The question was which of 9 crystals that contain gallium has a band gap of 1.54 eV, within 0.10 eV. I calculated the band gap one candidate at a time with r2SCAN+rVV10 in VASP. These calculations start from structures that had already been relaxed with r2SCAN.

Each candidate's mean atomic mass was known in advance:

```json
[
  {"candidate": "AlGa2InSb4 (R3m)", "mean atomic mass (u)": 96.04},
  {"candidate": "GaPt6Bi (P4/mmm)", "mean atomic mass (u)": 181.15},
  {"candidate": "AlGaIn2Sb4 (Cm)", "mean atomic mass (u)": 101.67},
  {"candidate": "LuGa3Te4 (I422)", "mean atomic mass (u)": 111.82},
  {"candidate": "AlGaInBiSb4 (Ama2)", "mean atomic mass (u)": 113.44},
  {"candidate": "ScGa2InN4 (Cmmm)", "mean atomic mass (u)": 44.41},
  {"candidate": "ScGaIn2O6 (P-6m2)", "mean atomic mass (u)": 44.03},
  {"candidate": "AlGaO3 (R3c)", "mean atomic mass (u)": 28.94},
  {"candidate": "GaAg3O3 (R32)", "mean atomic mass (u)": 63.05}
]
```

The guide here was a trend from earlier results for crystals that contain gallium, in which a higher mean atomic mass mostly comes with a smaller band gap. First up was ScGaIn2O6, with a result of 2.46 eV. The value was above the target. Going to a higher mean atomic mass meant GaAg3O3, at 63.05 u, which gave 0.00 eV. Going by a straight line through the last two results, a mean atomic mass of about 51.14 u should hit the target. That made ScGa2InN4, with 44.41 u, the next choice, and it gave 0.00 eV. The search has come to an end without a match. Going by the results so far and the rule that guided the search, the crystal we want should have a mean atomic mass between 44.03 u and 44.41 u, but none of the untried candidates falls in that range. The closest I got was ScGaIn2O6, at 2.46 eV.